# Searching among crystals with the spinel structure for a crystal with a given minimum direct gap

The task is to pick from 10 crystals with the spinel structure one whose minimum direct gap is 2.548 eV, to within 0.100 eV. I run SCAN calculations in VASP 6.6.1 for one candidate after another.

I start from the volumes per atom found in earlier calculations, listed here for each candidate.

| candidate | volume per atom (Å³) |
|---|---|
| Al2CdTe4 | 29.15 |
| Al2CdSe4 | 22.76 |
| MgAl2O4 | 9.37 |
| Ga2CdS4 | 20.07 |
| Y2CdS4 | 25.27 |
| Sc2CdS4 | 22.26 |
| Al2CdS4 | 19.37 |
| MgGa2O4 | 10.34 |
| In2CdS4 | 23.13 |
| MgSc2O4 | 11.94 |

In earlier results for crystals with the spinel structure, the minimum direct gap is mostly smaller when the volume per atom is larger. This tells me which candidate to try.

I begin with Al2CdTe4 and get a minimum direct gap of 1.243 eV.

To bring the value up I need a smaller volume per atom, so I calculate In2CdS4 (23.13 Å³) and find 1.834 eV.

Too low. I move to a smaller volume per atom and choose Ga2CdS4 (20.07 Å³), which gives 2.140 eV.

The value is too low, so the next candidate is MgSc2O4, with a smaller volume per atom of 11.94 Å³. It yields 4.436 eV.

A straight line through the last two results puts the target at a volume per atom of about 18.63 Å³. Of the crystals left, Al2CdS4 comes nearest (19.37 Å³), and it gives 3.017 eV.

I made five runs in total. Taken together with the guiding rule, they narrow the volume per atom of the wanted crystal to the range between 19.37 Å³ and 20.07 Å³. Among the candidates still untried, none has a volume per atom there, so I end the search without a result. The closest value was 2.140 eV, for Ga2CdS4.